We look for the biaxial strain in the (0001) plane that brings the minimum direct gap of AlF3 (R-3c) to 10.905 eV (tolerance 0.030 eV), using PBE0@PBE in GPAW. These calculations use structures relaxed earlier with PBEsol. Runs are possible only at -3, -1.5, 0, +1.5 and +3 %.

Starting at -3 %, the calculation returns 11.297 eV. The opening run takes an extreme setting. Its value comes out too high, so only the settings on one side stay in play. Next is -1.5 %, which gives 11.189 eV.

By a straight line through the two latest runs, the target falls at about +2.4 %. The closest setting, +3 %, yields 10.773 eV. A linear estimate places the target at about +1.6 %. Since +1.5 % is the nearest available setting, the next run uses it and gives 10.913 eV. This lies within the tolerance, so the search ends after four runs.